### ZnTe (zinc blende): minimum direct gap as controlled by biaxial strain in the (001) plane

The aim is to find the biaxial strain in the (001) plane at which ZnTe (zinc blende) has a minimum direct gap of 1.175 eV (tolerance 0.004 eV). Calculations were run with LDA in GPAW 26.7.0. The crystal structures had been relaxed beforehand with PBEsol, not with the method used for these calculations. The available settings are limited to -0.8, 0, +0.8 and +1.6 %.

A first calculation at 0 % returns 1.164 eV. Too low so far. To establish the direction, a second point is taken at +1.6 %, which yields 1.011 eV. The result moved further from the target. A run on the opposite side, at -0.8 %, gives 1.175 eV. The value is accepted, being within the tolerance, and the search ends.

Below is a complete list of the runs described in this section, in chronological order.

\begin{tabular}{lr}
\hline
strain (\%) & minimum direct gap (eV) \\
\hline
0 & 1.164 \\
1.6 & 1.011 \\
-0.8 & 1.175 \\
\hline
\end{tabular}